Setting the lattice parameter a of AlP (zinc blende) by adjusting the pressure

Here the goal is a lattice parameter a of 5.4308 Å for AlP (zinc blende), within 0.0050 Å, and the setting to vary is pressure. All runs use r2SCAN+D3(BJ) in GPAW. As for the grid, it covers 0, 1.5, 3 and 6 GPa and nothing in between, since no other settings could be run.

First try: 0 GPa, which gives 5.4586 Å. Given that pressure usually shortens the lattice parameters and that the result is too high, 1.5 GPa is next. That run returned 5.4302 Å. Close enough: the result is within tolerance, and two runs were needed in total. Exactly 5.4308 Å would fall at about 1.47 GPa, interpolated between the runs.